## Controlling the volume per atom of TiVMoN3 (P3m1) by pressure

The question is at which pressure the volume per atom of TiVMoN3 (P3m1) reaches 9.39 Å³, within 0.01 Å³. Calculations with PBE in VASP answer it. Calculations are available only at 0, 1.5, 3, 4.5 and 6 GPa, so the answer must be chosen from these settings.

Starting at 6 GPa gives 9.31 Å³.

It is known that pressure lowers the volume per atom. The present value is too low, so the search moves to 3 GPa and obtains 9.39 Å³.

With this result inside the tolerance, the search stops.